Using PBEsol in VASP, the change in volume per atom of 9 antimony-doped crystals is calculated one candidate at a time until one lies within 0.2 % of 4.3 %.

The following table gives each candidate with its distance to the site's neighbours, taken from earlier calculations.

```
candidate   crystal structure                      defect  mean distance to neighbours (Å)
Be2SiGeP4                 I-4  Sb-doped, cell of 32 atoms                             2.43
Al4GaInAs6               C222  Sb-doped, cell of 24 atoms                             2.62
In2TeC                    R3m  Sb-doped, cell of 28 atoms                             2.82
Sn4Se5S3                   Cm  Sb-doped, cell of 24 atoms                             2.97
CaLi2GeSO3                 Cm  Sb-doped, cell of 32 atoms                             1.97
Ba2CoWO6                Fm-3m  Sb-doped, cell of 40 atoms                             2.13
CoSnO2                   R-3m  Sb-doped, cell of 28 atoms                             2.24
Si3Ge2SnC2               P3m1  Sb-doped, cell of 32 atoms                             2.20
Zn3HgTe2S2               P3m1  Sb-doped, cell of 48 atoms                             2.57
```

Earlier results for antimony-doped crystals show that those with a larger distance to the site's neighbours mostly have a smaller change in volume per atom. This trend guides the choice of candidates.

The search begins with Sb-doped Be2SiGeP4. Its change in volume per atom is 2.5 %. Being below the target, this calls for a smaller distance to the site's neighbours. Sb-doped Ba2CoWO6, at 2.13 Å, gives 4.3 %. This result lies within the tolerance, so this crystal is the one looked for.